# Search over biaxial strain in the (0001) plane for a given volume per atom of KNaCl2 (P-3m1)

The aim of this series of runs is to find the biaxial strain in the (0001) plane at which the volume per atom of KNaCl2 (P-3m1) reaches 27.9 Å³, within 0.1 Å³. Each run is a PET-OMat-S calculation in UPET. Because runs are possible only at -0.75, 0, +0.75 and +1.5 %, any setting outside this list lies beyond what the data set can address.

The first run, at 0 %, gives 27.6 Å³.
The value so far was too low, and since stretching a crystal usually gives it more volume, the search moved to +1.5 %, which gave 28.2 Å³.
From a straight line through the previous two points, the target should lie at about +0.75 %. The run at +0.75 %, the closest setting available, returns 27.9 Å³.
With this the search was complete, since the result is within the tolerance.